# Identification of a crystal with a specified Fermi velocity among crystals of the Cu3Au type

The task was to find which of 9 crystals of the Cu3Au type has a Fermi velocity of 7.432 ×10⁵ m/s, within 0.200 ×10⁵ m/s. The Fermi velocity was calculated for one candidate at a time with PBE in CP2K. Before these calculations, all structures were relaxed with PBEsol. The mean atomic mass of each candidate was already known and is listed below.

\begin{tabular}{lr}
\hline
candidate & mean atomic mass (u) \\
\hline
Ir3Mo & 168.2 \\
Ni3Pt & 92.8 \\
AlNi3 & 50.8 \\
GaPt3 & 163.7 \\
Zr3Al & 75.2 \\
NiMo3 & 86.6 \\
Fe3Ge & 60.0 \\
InAg3 & 109.6 \\
LaPd3 & 114.5 \\
\hline
\end{tabular}

The candidates were ordered using a trend found in earlier results for crystals of the Cu3Au type: those with a higher mean atomic mass mostly had a higher Fermi velocity. A first calculation for Zr3Al returned 3.555 ×10⁵ m/s. The value was below the target. LaPd3 followed, with a higher mean atomic mass of 114.5 u, and yielded 7.433 ×10⁵ m/s. This crystal fulfilled the target, 7.432 ×10⁵ m/s, and the search ended after two runs.